For SiO2 (P3_121), I searched for the biaxial strain in the (0001) plane that gives a band gap of 7.729 eV within 0.008 eV, using calculations with HSE06@PBE in GPAW. The atomic positions and cell shapes come from a relaxation that I had done before with PBEsol. The settings available to me were -1, 0, +1 and +2 %, and no others.

For a starting point I chose 0 %. This gave 7.673 eV.

The value was below the target, but with only one run I did not know in which direction to change the setting. I therefore tried -1 % next and got 7.729 eV. Because this result is within the tolerance of the target, I did not need any further runs.